## Screening crystals that contain molybdenum for a given Fermi velocity

Among 8 crystals that contain molybdenum, which one has a Fermi velocity of 4.777 ×10⁵ m/s, within 0.100 ×10⁵ m/s? r2SCAN calculations in VASP are run for one candidate at a time. Before these calculations, all structures had been relaxed with PBEsol. Candidates and their known mean atomic mass:

```
candidate       mean atomic mass (u)
NbMo3 (R-3m)                      95
TaMo (Cmmm)                      138
TaWMo (Fmm2)                     154
ZrMoN2 (R-3m)                     54
TaMo2 (I4/mmm)                   124
RuMo (R-3m)                       99
CrMoN2 (R-3m)                     44
WMo3 (P2/m)                      118
```

Earlier results for crystals that contain molybdenum show that a higher mean atomic mass mostly goes with a higher Fermi velocity. This guides the choice.

The first candidate is TaMo2. Its Fermi velocity is 8.487 ×10⁵ m/s. Too high. Next is a crystal with a lower mean atomic mass, CrMoN2 at 44 u. Result: 4.799 ×10⁵ m/s. That matches 4.777 ×10⁵ m/s. Search done after two runs.